Using r2SCAN in VASP 6.6.1, we calculate the bulk modulus of 11 crystals of space group I-4 that contain selenium one by one until we find a value within 3.00 GPa of 44.61 GPa. Previous calculations provide the formation energy for every candidate:

| candidate | formation energy (eV/atom) |
|---|---|
| Ga2CuAgSe4 | −0.55 |
| Ga4Si2SeS | −0.32 |
| Cd4TeSeS2 | −0.71 |
| AlCuHg2Se4 | −0.50 |
| AlCdCuHgSe4 | −0.63 |
| In2CdSe4 | −0.73 |
| Al4SeC2S | −0.68 |
| CaMgInAgSe4 | −1.12 |
| In4SeC2S | 0.01 |
| Al2CuAuSe4 | −0.66 |
| Ga4SeC2S | −0.24 |

Earlier results for crystals of space group I-4 that contain selenium show that those with a higher formation energy mostly have a higher bulk modulus. We use this to guide the choice of the next candidate. Run 1: AlCuHg2Se4, giving 59.06 GPa. Since the value is too high, the next choice is Al2CuAuSe4, whose formation energy of −0.66 eV/atom is lower. It yields 70.23 GPa. The result for Al2CuAuSe4 moved away from the target, against the rule of thumb, so formation energy is not all that counts. The search continues. To bring the value down toward the target, we try a lower formation energy. CaMgInAgSe4, at −1.12 eV/atom, gives 44.53 GPa. That meets the requirement, and this crystal is the one the search was after. The search took three runs.